The density of ZrTaNb2N4 (P-6m2) is to be brought to 9.72 g/cm³, within 0.02 g/cm³, by adjusting the strain along [0001] under uniaxial stress. All runs use PET-MAD-S 1.6 in UPET 0.3.1. Results can be obtained at -3, -1.5, 0, +1.5 and +3 %. Intermediate or additional settings are not available.

The run at +3 % returns 9.50 g/cm³.
At this stage the result is too low. It is known that stretching a crystal usually lowers its density. The search therefore moves to +1.5 %, where the value is 9.61 g/cm³.
A straight line through the last two runs reaches the target at about 0.0 %. The nearest available setting, 0 %, gives 9.72 g/cm³.
This lies within the tolerance, and the search ends here.